**Dependence of the mean nearest-neighbour distance of ScAlGaInAs4 (Pm) on the pressure**

The aim is to find the pressure at which the mean nearest-neighbour distance of ScAlGaInAs4 (Pm) reaches 2.4882 Å, within 0.0010 Å. Calculations with r2SCAN in VASP 6.6.1 are used to answer this. Calculations are available only at the settings 0, 0.5, 1 and 2 GPa.

Starting at 0 GPa, the calculation produces 2.5124 Å. The value so far is too high. Since pressure usually brings the atoms closer together, the next run used 1 GPa, which gave 2.4997 Å.

The last two results, joined by a straight line, point to about 1.91 GPa. Since the nearest available setting is 2 GPa, the next run is made there. It gives 2.4876 Å. That result is within the tolerance, and the search is complete after three runs.